# Which of the crystals that contain silver has the wanted density

Among 10 crystals that contain silver, I looked for one with a density of 11.422 g/cm³, give or take 0.200 g/cm³. Each candidate was calculated separately with PBEsol in VASP 6.6.1.

For each candidate, the mean atomic mass is already available:

| candidate | structure | mean atomic mass (u) |
|---|---|---|
| La2Ag17 | R-3m | 111.1 |
| Ag3Pt | I4/mmm | 129.7 |
| Sc2AgGeN4 | P-6m2 | 40.8 |
| YSc3Ag4 | Im-3m | 81.9 |
| InAg6Si | P4/mmm | 98.8 |
| KAgH2O2 | Pma2 | 30.2 |
| AgAuBrCl | P3m1 | 105.0 |
| CeAg2Ge2 | I4/mmm | 100.2 |
| AgAuSn3 | C2 | 132.2 |
| In4Ag | C2/m | 113.4 |

Looking at earlier results for crystals that contain silver, those with a higher mean atomic mass tend to have a higher density. I used that to pick candidates.

1. The first candidate is Ag3Pt, and its density comes out at 13.366 g/cm³.
2. Too high. Moving to a lower mean atomic mass, the next candidate is AgAuBrCl (105.0 u), which gives 6.541 g/cm³.
3. A straight line through the last two results puts the target at a mean atomic mass of about 122.7 u. Of the candidates left, In4Ag is closest (113.4 u), and it gives 8.068 g/cm³.

After three runs, I have to report that the search came up empty. The results and the search rule both point to a mean atomic mass somewhere between 113.4 u and 129.7 u, and there's no untried candidate in that interval. Ag3Pt's value of 13.366 g/cm³ was the nearest we got.